Problem: find the share of Ge replaced by Si at which the formation energy of PdGe (Pnma) reaches -0.575 eV/atom within 0.007 eV/atom. The formation energy is calculated with WC in SIESTA. The set of permitted settings is restricted to 0, 25, 50, 75 and 100 %.

Run 1: at 50 %, result -0.519 eV/atom. The value is above the target. To find which way the setting must move, a second run is made at 0 %, which gives -0.476 eV/atom. The last step went the wrong way, so the next run is at 75 %, on the other side. It gives -0.557 eV/atom. Assuming a straight line through the last two results, the target lies near 92 %. The run is made at the closest available setting, 100 %, and gives -0.590 eV/atom. The search ends without a setting within the tolerance. The neighbouring settings 75 % and 100 % give results on either side of -0.575 eV/atom. The nearest result is that of 100 %, -0.590 eV/atom. A straight line between the two results gives the target at approximately 89 %.

Every run from the preceding description appears in the table below, in sequence.

| share replaced (%) | formation energy (eV/atom) |
|---|---|
| 50 | -0.519 |
| 0 | -0.476 |
| 75 | -0.557 |
| 100 | -0.590 |